### Looking through crystals of space group Pmc2_1 for the right density

Among 10 crystals of space group Pmc2_1, I'm looking for one whose density comes to 4.842 g/cm³, within 0.100 g/cm³. Method: r2SCAN+rVV10 in VASP 6.6.1, one candidate per run.

Here is the known mean atomic mass for every candidate:

```
candidate  mean atomic mass (u)
GeSnTeSe                  99.48
GeSnSe2                   87.32
Te                       127.60
Sn2SeS                    87.11
Ge2TeSe                   87.96
SrPbO2                    81.70
W2TeS3                    98.58
GeSnS2                    63.86
Ge4Te3Se                  94.04
Ge2SeS                    64.07
```

For crystals of space group Pmc2_1, previous results show the density is mostly higher where the mean atomic mass is higher. We use this to pick the next candidate. I started with GeSnSe2, which gives a density of 5.727 g/cm³. The result is above the target, so the next candidate should have a lower mean atomic mass. Ge2SeS has 64.07 u and comes out at 4.772 g/cm³. This crystal fits the target of 4.842 g/cm³. The search ends here.